To find the number of layers for which the minimum direct gap of WTe2 (P6_3/mmc) is 1.03 eV (within 0.01 eV), I ran a series of MS2 calculations in VASP 6.6.1. Prior to these calculations, the crystal structures were relaxed with rev-vdW-DF2. Only 1, 2, 3 and 4 layers can be used as settings.

The first run, at 2 layers, gives 1.05 eV. This is above the target, and a single run does not show which way to go, so I made a second run at 1 layer. It gives 1.11 eV.

That moved the result away from the target, so the next run was on the other side, at 4 layers. It yields 1.01 eV. Because the results at 2 layers and 4 layers lie on either side of the target, I tried 3 layers next. This gives 1.03 eV. That is close enough to the target of 1.03 eV, and no further runs were needed.